Goal: a longitudinal speed of sound of 5.6 km/s, to within 0.1 km/s. The candidates are 14 crystals of three elements. MACE-MPA-0 calculations in MACE are run for one at a time. Each candidate has a known mean nearest-neighbour distance. These values come from earlier calculations and are listed below.

\begin{tabular}{lr}
\hline
candidate & mean nearest-neighbour distance (Å) \\
\hline
Hf3NbC4 (Pm-3m) & 2.3066 \\
TaVW2 (P4/mmm) & 2.7490 \\
YInN2 (P4/mmm) & 2.4044 \\
LaTaTe4 (Cmc2\_1) & 2.8263 \\
Ta2AgAu (Pmmm) & 2.8299 \\
Ga2CS (R3m) & 2.0678 \\
Co3AgW2 (R-3m) & 2.5311 \\
Fe2Co2Ni (R3m) & 2.4938 \\
In2PO5 (P-1) & 1.7847 \\
ZrTi5O6 (P-62m) & 2.0669 \\
ZrCdO3 (R-3) & 2.1159 \\
ZrZnSi (P-62m) & 2.5921 \\
GdTiO3 (cubic perovskite) & 2.1206 \\
Cr2AlCo (F-43m) & 2.4912 \\
\hline
\end{tabular}

Earlier results for crystals of three elements show a trend. Those with a larger mean nearest-neighbour distance mostly have a lower longitudinal speed of sound. This guides the choice.

The search begins with LaTaTe4. It gives 2.9 km/s. That is too low. So a crystal with a smaller mean nearest-neighbour distance comes next: ZrTi5O6, whose mean nearest-neighbour distance is 2.0669 Å. It gives 6.8 km/s. Draw a straight line through the last two results. It reaches the target near a mean nearest-neighbour distance of 2.3006 Å. The closest remaining candidate is Hf3NbC4 (2.3066 Å), which gives 7.0 km/s. The result for Hf3NbC4 moved away from the target. The rule of thumb failed here. Mean nearest-neighbour distance is not all that counts. The search goes on. With the value too high, TaVW2 follows, having a larger mean nearest-neighbour distance of 2.7490 Å. It gives 5.1 km/s. The linear estimate is a mean nearest-neighbour distance of about 2.6326 Å. Nearest among the rest is ZrZnSi, with 2.5921 Å. Its result is 5.6 km/s. Close enough. This is the crystal with a result near 5.6 km/s, and no more candidates are needed.